## Matching a wanted elastic constant C11 within crystals that contain germanium

Which of 12 crystals that contain germanium has an elastic constant C11 of 275.6 GPa, within 9.0 GPa? The elastic constant C11 is calculated with MACE-MPA-0 in MACE 0.3.16, one candidate at a time.

The volume per atom of each candidate is known from earlier calculations. The values are listed below.

\begin{tabular}{lrr}
\hline
candidate & structure & volume per atom (Å³) \\
\hline
Ta3Ni3SiGe2 & P-6 & 14.0 \\
Mn2CoCuGe2 & P-6m2 & 13.2 \\
Ni2Ir5Si2Ge2 & P3m1 & 14.1 \\
Ge3PbTeSe3 & P4/mmm & 26.0 \\
Ta3Ru3SiGe2 & P-6 & 15.4 \\
HfCu2GeO4 & P-3m1 & 13.2 \\
SiGe2Pb3 & P3m1 & 31.3 \\
CoNi3PtGe & P3m1 & 12.3 \\
ScTaGe2O8 & I-4 & 10.3 \\
LaFePtGe2 & I-4m2 & 18.8 \\
Ga2GeS & I-42d & 22.8 \\
GePbB2O6 & R-3 & 11.4 \\
\hline
\end{tabular}

For crystals that contain germanium, a larger volume per atom mostly goes with a lower elastic constant C11. The search uses this trend to pick candidates. First comes Mn2CoCuGe2. Its result is 237.4 GPa. This lies below the target. We therefore try GePbB2O6, whose volume per atom is smaller, at 11.4 Å³. Its result is 263.8 GPa. A linear estimate from the last two results points to a volume per atom near 10.6 Å³. The closest remaining candidate is ScTaGe2O8 (10.3 Å³). Its result is 400.2 GPa. The search ended without a match. The results so far and the search rule place the wanted crystal at a volume per atom between 10.3 Å³ and 11.4 Å³. No untried candidate falls in that range. The closest result was that of GePbB2O6, at 263.8 GPa.